Finding a target mean nearest-neighbour distance among crystals of two elements

Calculations in UPET 0.3.1 with PET-OMAD-S give the mean nearest-neighbour distance of one candidate at a time. The search covers 12 crystals of two elements. The target is 1.96 Å, within 0.03 Å.

Each candidate comes with a known mean atomic mass:

```
candidate	mean atomic mass (u)
Nb5Ge3 (I4/mcm)	85
OsSi (CsCl type)	109
Si3Ge11 (R3m)	63
AlPd (P2_13)	67
CuRu (Cmmm)	82
SnO2 (Imma)	50
MoB (I4_1/amd)	53
ZrS2 (Fd-3m)	52
ReMo (CsCl type)	141
Sn3As4 (P6_3/m)	94
Ti3Au (Cu3Au type)	85
Nb2Te3 (C2/m)	114
```

For crystals of two elements, earlier results help. When the mean atomic mass is higher, the mean nearest-neighbour distance is mostly larger as well. The choice follows this trend.

For Nb2Te3, the first candidate, the calculation gives 2.78 Å.

Above target, so the search turns to a lower mean atomic mass. SnO2 has 50 u and gives 1.97 Å.

The result matches 1.96 Å within the tolerance. The search among the crystals stops here.